### Density of Ga2FeTe4 (P-42m) as a function of biaxial strain in the (001) plane

The aim is to find the biaxial strain in the (001) plane at which the density of Ga2FeTe4 (P-42m) reaches 5.60 g/cm³, within 0.01 g/cm³. Calculations with PBEsol in VASP 6.6.1 are used to answer this. Calculations are available only at 0, +1, +2 and +3 %, so the question can be answered only for these settings.

The first run, at 0 %, gives 5.75 g/cm³. Given that stretching a crystal usually lowers its density, and that the present value is too high, the setting +2 % follows. Its result is 5.65 g/cm³. From a straight line through the latest two points, the target is expected at about +3.0 %. The next run therefore uses +3 %, the closest available setting, and yields 5.60 g/cm³. In total three runs were needed, as this result falls within the tolerance.